How the biaxial strain in the (001) plane controls the volume per atom of Na2MgZnAs2 (P-4m2)

The task is to find the biaxial strain in the (001) plane at which Na2MgZnAs2 (P-4m2) has a volume per atom of 21.720 Å³, to within 0.060 Å³, using calculations with PBEsol in VASP. The set of possible settings is fixed: runs can be made at -2, -1, 0, +1 and +2 %, but not at any other value.

The first calculation, at 0 %, yields 21.156 Å³. Since the value is too low and stretching a crystal usually gives it more volume, there is no need to test settings on the other side. The next run, at +1 %, produces 21.454 Å³. Fitting a straight line through the last two runs, we expect the target at about +1.9 %, so the next run is at +2 %, the nearest possible setting. It gives 21.752 Å³. This lies within the tolerance of the target, so the search ends here.

For reference, all of these runs are collected in the following table in the order they were made.

```
strain (%)  volume per atom (Å³)
0                         21.156
1                         21.454
2                         21.752
```